Finding the share of Ti replaced by Zr that gives Sc4Ti3O12 (R-3) the right lattice parameter a

Calculations with PBE in Quantum ESPRESSO are used to track down the share of Ti replaced by Zr at which the lattice parameter a of Sc4Ti3O12 (R-3) comes to 5.386 Å, allowing a margin of 0.008 Å. Because runs can only be performed at 0, 33.3, 66.7 and 100 %, the question comes down to choosing among these settings.

A first calculation at 0 % yields 5.219 Å. Since the opening run was already at an extreme setting and fell short, the search could only move in one direction from there. It turned next to 33.3 %, which yields 5.247 Å. The last step went the right way but not far enough, so the next run goes further, to 100 %. It gives 5.388 Å. That falls inside the tolerance, which brings the search to a close. An interpolation between the runs puts the point of exactly 5.386 Å at roughly 99.1 %.